**WMoSe4 (P-6m2): volume per atom as controlled by biaxial strain in the (0001) plane**

Target: a volume per atom of 21.08 Å³ ± 0.05 Å³ for WMoSe4 (P-6m2). The setting varied is biaxial strain in the (0001) plane, and each run is an r2SCAN+D3(BJ) calculation in GPAW. The available settings are limited to -1, 0, +1 and +2 %.

Run 1 is at 0 % and gives 20.43 Å³.

The value so far is too low. Since stretching a crystal usually gives it more volume, the next run used +2 %, which gave 21.09 Å³.

This is within the tolerance of the target, so the search ends here.